Which of the 12 crystals that contain lithium has an elastic constant C33 within 10.00 GPa of 310.38 GPa? I calculated the candidates in turn with PBE, using VASP.

From earlier calculations, the formation energy is already available for all candidates:

\begin{tabular}{lr}
\hline
candidate & formation energy (eV/atom) \\
\hline
NaLiCl2 (P4/mmm) & -1.801 \\
LiTaO3 (R3c) & -2.729 \\
LiInTe2 (I-42d) & -0.636 \\
Li2ClF (P4/mmm) & -2.239 \\
Li2LuInO4 (I-4m2) & -2.375 \\
LiCuCl2 (P3m1) & -1.138 \\
CsLiS (P6\_3/mmc) & -1.124 \\
LiPdClO6 (P312) & -0.118 \\
LiLaTi2O6 (P4/mmm) & -3.027 \\
Li2TaPO6 (R-3) & -2.319 \\
Li2TaPO6 (P4/m) & -2.165 \\
LiInS2 (I-42d) & -0.946 \\
\hline
\end{tabular}

Earlier results for crystals that contain lithium show that those with a higher formation energy mostly have a lower elastic constant C33, and this is used to guide the choice of candidates.

The calculation for LiCuCl2, the first candidate, gives 52.55 GPa.

Too low, so LiTaO3 was next, as its formation energy of -2.729 eV/atom is lower. The result was 259.29 GPa.

The value is too low. Moving to a lower formation energy, the next candidate was LiLaTi2O6, with -3.027 eV/atom, and it gave 303.88 GPa.

This crystal is accordingly the one that was being looked for, and no further candidates need to be examined.